The question is at which strain along [111] under uniaxial stress the mean nearest-neighbour distance of Ba2TaBiO6 (Fm-3m) reaches 2.2389 Å, within 0.0007 Å. I answered it with PBE calculations in SIESTA. The available settings for runs are 0, +1, +2 and +3 %, and no others.

I started at +2 %, which gives 2.2441 Å. Since the result is too high and a single run shows no direction, I ran +3 % next. It gives 2.2389 Å. This lies within the tolerance of the target, which ends the search.